The question is at which biaxial strain in its plane the band gap of WTeSe (single layer) comes to 1.07 eV, within 0.01 eV. It is settled by PBE calculations run in FLEUR. We can run at 0, +0.8, +1.6 and +2.4 %, nothing in between.

The first run, at +1.6 %, gives 1.18 eV. That is too high, and one run does not show which way to go, so a second run is made at +0.8 %. It gives 1.26 eV. Following a straight line through the last two runs, about +2.70 % should hit the target. At +2.4 %, the nearest setting available, the result is 1.06 eV. Close enough to 1.07 eV, and the search stops here.